# Biaxial strain in the (001) plane as a control parameter for the density of GaB4P5 (Cm)

For GaB4P5 (Cm), the biaxial strain in the (001) plane is sought at which the density comes to 3.434 g/cm³, with a tolerance of 0.010 g/cm³. Each run is a PBEsol calculation in VASP. Calculations are available only at -1.2, 0, +1.2 and +2.4 %.

The search starts at -1.2 %, where the result is 3.493 g/cm³. It is known that stretching a crystal usually lowers its density. Given a result that is too high, the search continued with +1.2 %, which gave 3.363 g/cm³. A straight line through the previous two results crosses the target at about -0.1 %. Taking the nearest available setting, 0 %, yields 3.428 g/cm³. This satisfies the tolerance around the target 3.434 g/cm³, and the search concludes after three runs.